At which share of Sn replaced by Si does the formation energy of SnO2 (Pbcn) come to −1.85 eV/atom, within 0.05 eV/atom? We settle this by calculations with r2SCAN in the unnamed code. Calculations are available only at the following settings: 0, 25, 50, 75 and 100 %.

We begin at 25 % and obtain −2.03 eV/atom. Since the result is too low and one point says nothing about the trend, we add a run at 75 %. It gives −2.50 eV/atom. Drawing a straight line through the two most recent results, the target lies at roughly 6 %. At the nearest setting, 0 %, the result is −1.85 eV/atom. With −1.85 eV/atom at 0 %, the target of −1.85 eV/atom is met, and the search ends after three runs.

The table below lists every run described above, in the order in which it was carried out.

```
share replaced (%),formation energy (eV/atom)
25,-2.03
75,-2.50
0,-1.85
```